Finding a crystal with a given minimum direct gap among crystals that contain aluminium

Which of 13 crystals that contain aluminium has a minimum direct gap of 0.89 eV, within 0.10 eV? Calculations in SIESTA with vdW-DF-cx answer this, one candidate after another. Before the search, the mean atomic mass is known for all candidates. Here are the values.

| candidate | mean atomic mass (u) |
|---|---|
| LiZrAlPd (F-43m) | 57.89 |
| GaAlSb2 (Cm) | 85.06 |
| GaAlAs2 (Cm) | 61.64 |
| Lu2NbAlO7 (Cm) | 52.89 |
| GaAlP2 (Cm) | 39.66 |
| GaAlN2 (Cm) | 31.18 |
| AlGa2SbAs2 (Cm) | 73.01 |
| AlBAsN (P-6m2) | 31.68 |
| NbAlO4 (P2_12_12) | 30.65 |
| AlIn3P4 (Cm) | 61.92 |
| AlAgSeS (I2_12_12_1) | 61.47 |
| AlCl3 (ReO3 type) | 33.33 |
| AlGaIn2O6 (Cm) | 42.23 |

For crystals that contain aluminium, earlier results link mean atomic mass and minimum direct gap. When the mean atomic mass is higher, the minimum direct gap is mostly smaller. This guides the search.

AlCl3 is the first candidate. It gives a minimum direct gap of 1.35 eV. Since the result is too high, the next candidate has a higher mean atomic mass. It is AlGaIn2O6, whose mean atomic mass is 42.23 u. The calculation gives 1.78 eV. AlGaIn2O6 did not bring the value closer to the target. The rule of thumb fails in this case. So the mean atomic mass does not settle everything. We go on with the search. Since the result is too high, the next candidate has a higher mean atomic mass. It is LiZrAlPd, whose mean atomic mass is 57.89 u. The calculation gives 0.94 eV. This is within the tolerance of the target. This crystal is the one we were looking for.